The target is a Drude plasma energy of 10.3 eV for Nb (bcc), with a tolerance of 0.1 eV. The setting to be varied is the pressure. All runs use PBE in FLEUR. A prior relaxation with PBEsol provided the crystal structures. The choice of setting is limited. A run can be made at 0, 5, 10, 15 and 20 GPa only.

At 0 GPa, the starting point, the value is 9.4 eV. The value from the first run is too low. That run used the outermost setting, so nothing lies further in that direction. We therefore turn to 10 GPa, and obtain 9.9 eV. Drawing a straight line through the last two points, we expect the target near 18.0 GPa. The run at 20 GPa, the nearest setting, gives 10.3 eV. That value falls within the tolerance, and the search stops here.